In this example we had 15 crystals that contain cobalt and wanted to find one with a net spin moment per atom of 1.4 μB, within 0.1 μB. We calculated the net spin moment per atom with vdW-DF2 in SIESTA, one candidate at a time. We did not relax the structures in this step. They had already been relaxed with PBE. For each candidate, the density of states near the Fermi level was available from earlier calculations, and we gathered these values into the table below.

| candidate | structure | DOS within 0.2 eV of the Fermi level (states/eV per atom) |
|---|---|---|
| CoPd | R-3m | 1.1 |
| CoRh | R-3m | 1.5 |
| La2CoO4 | I4/mmm | 0.4 |
| CrCoGe2 | P2_1 | 0.7 |
| Co6PbSb | P4/mmm | 1.7 |
| Co4Pd | Immm | 1.1 |
| Co6WMo | P-6m2 | 0.7 |
| CoPd | P-3m1 | 0.9 |
| LaCo5 | P6/mmm | 1.6 |
| CoPdRu2Si2 | P-6m2 | 1.0 |
| CoIr | R-3m | 1.4 |
| TiCo | CsCl type | 0.9 |
| CoPtSi | P3m1 | 0.6 |
| CoAg | R-3m | 1.0 |
| MnFe3Co2 | P-3m1 | 0.9 |

We used a trend seen in earlier results for crystals that contain cobalt: those with a higher density of states near the Fermi level mostly had a larger net spin moment per atom. This guided which candidate we picked.

We started with La2CoO4. Its net spin moment per atom was 0.2 μB. We were below the target. Following the rule of thumb, we tried Co4Pd, whose density of states near the Fermi level of 1.1 states/eV per atom is higher. The result was 1.4 μB. We found our crystal: Co4Pd, with 1.4 μB. In total we made two runs.